# Finding the uniaxial strain along z that sets the shortest interatomic distance of InAs (zinc blende)

The target is a shortest interatomic distance of 2.602 Å for InAs (zinc blende), with a tolerance of 0.002 Å. The uniaxial strain along z is varied, and each setting is calculated with LDA in the unnamed code. Only the values -3, -2, -1, -0.5, 0, +0.5, +1, +1.5, +2, +2.5 and +3 % can be sampled in the calculations.

The starting point is +2.5 %. It gives 2.631 Å.

The last value was too high. It is known that stretching a crystal usually moves its atoms apart. This points to 0 % as the next setting. The run gave 2.609 Å.

The last two runs, joined by a straight line, point to about -0.80 %. At -1 %, the nearest available setting, the result is 2.601 Å.

This is within the tolerance of the target. The search ends here.

For reference, every run is listed below in the order it was made.

```
strain (%)  shortest distance (Å)
2.5                         2.631
0                           2.609
-1                          2.601
```